The question considered here is which biaxial strain in the (0001) plane brings the minimum direct gap of W3MoSe4S4 (P3m1) to 1.16 eV, to within 0.02 eV. It is answered by calculations in VASP 6.6.1 with PBE+D3(BJ). Runs were possible at -3, -2, -1 and 0 % only, and the discussion below is confined to these settings.

The first calculation, at 0 %, gives 1.00 eV. The value obtained at the extreme setting used first is too low. This leaves only the settings on one side to be examined, beginning with -2 %, for which the calculation gives 1.32 eV.

The straight line defined by the last two results crosses the target at roughly -1.0 %. The run at -1 %, the nearest setting, gives 1.15 eV. As this value is within the tolerance of the target, the search is concluded, having required three runs in total.